Which of 10 crystals that contain zirconium has an effective electron mass of 0.411 mₑ, within 0.050 mₑ? The effective electron mass is determined for one candidate at a time with VASP 6.6.1 using LAK. Earlier calculations provide the band gap for every candidate, as summarised below.

| candidate | band gap (eV) |
|---|---|
| ZrHf2GeO8 (P-42m) | 4.443 |
| ZrTiPb2O6 (Imm2) | 2.947 |
| MgZr2O5 (Cmcm) | 4.978 |
| Zr2SiGeO8 (Imm2) | 3.124 |
| ZrTiGe2O6 (Fm-3m) | 2.011 |
| Zr3GeO8 (Pmmm) | 2.000 |
| BaZr2PbO6 (P4/mmm) | 3.782 |
| NaLaZr2O6 (P4/mmm) | 3.811 |
| BaZrAl2O6 (P4/mmm) | 2.123 |
| SrZrO3 (cubic perovskite) | 3.984 |

The choice of candidates was guided by earlier results for crystals that contain zirconium, in which a larger band gap is mostly accompanied by a larger effective electron mass.

NaLaZr2O6 is taken as the first candidate and yields 0.646 mₑ.

Too high a result leads next to ZrTiPb2O6, whose band gap of 2.947 eV is smaller, and the calculation gives 1.003 mₑ.

With ZrTiPb2O6 the search moves away from the target, which indicates that the band gap alone does not decide the outcome. As the result exceeds the target, the search turns to a crystal with a smaller band gap, namely Zr3GeO8 (2.000 eV), and obtains 0.390 mₑ.

This crystal is therefore the one that was sought, and the search ended there.